### Finding the thickness of a film with (11-20) faces that gives MgO (wurtzite) a chosen electron affinity

I wanted to know at which thickness of a film with (11-20) faces the electron affinity of MgO (wurtzite) reaches 2.02 eV, within 0.01 eV. I answered this with calculations using HSE06 in VASP 6.6.1. Before the calculations, the crystal structures had been relaxed with r2SCAN. My runs can be set up at 6.6, 9.9, 13.2 and 16.5 Å and nowhere else.

I started at 6.6 Å, which gives 2.15 eV.

My first run used a setting at one end of the range, and its value came out too high. That leaves only the settings on one side, so I ran 13.2 Å next. It gives 2.04 eV.

The last step went the right way but not far enough, so I ran 16.5 Å, further on. It gives 2.02 eV.

The run at 16.5 Å gives 2.02 eV and meets the target of 2.02 eV, after three runs.